### Picking a candidate from films with (10-10) faces with a given surface energy

To find which of 11 films with (10-10) faces has a surface energy of 0.288 J/m² within 0.070 J/m², I calculated the surface energy for one candidate at a time with MACE-MPA-0 in MACE.

Previous calculations have already provided the mean nearest-neighbour distance of all candidates, as shown here:

| candidate | crystal structure | film | mean nearest-neighbour distance (Å) |
|---|---|---|---|
| PtTe2(10-10) | CdI2 type | 3.5 Å | 2.654 |
| TaNbN2(10-10) | P-3m1 | 7.5 Å | 2.148 |
| Hf2InC(10-10) | P6_3/mmc | 14.4 Å | 2.454 |
| Pd2Si(10-10) | P-62m | 22.6 Å | 2.460 |
| GaAg2(10-10) | P-62m | 6.8 Å | 2.781 |
| Ni6Cu2AuSn3(10-10) | P-3m1 | 3.6 Å | 2.453 |
| ZnCu(10-10) | R-3m | 4.5 Å | 2.491 |
| CoSn(10-10) | P6/mmm | 10.7 Å | 2.549 |
| AlN(10-10) | P6_3/mmc | 14.3 Å | 1.890 |
| Co2Cu(10-10) | P-3m1 | 4.3 Å | 2.378 |
| Pb(10-10) | hcp | 12.0 Å | 3.435 |

A rule of thumb from earlier work on films with (10-10) faces: where the mean nearest-neighbour distance is larger, the surface energy is mostly lower. This guides the choice here.

Starting with AlN(10-10), the result is 1.708 J/m². The result is above the target, so I moved to a crystal with a larger mean nearest-neighbour distance, namely PtTe2(10-10) (2.654 Å). That gives 0.313 J/m². So this crystal is the one, found after two runs.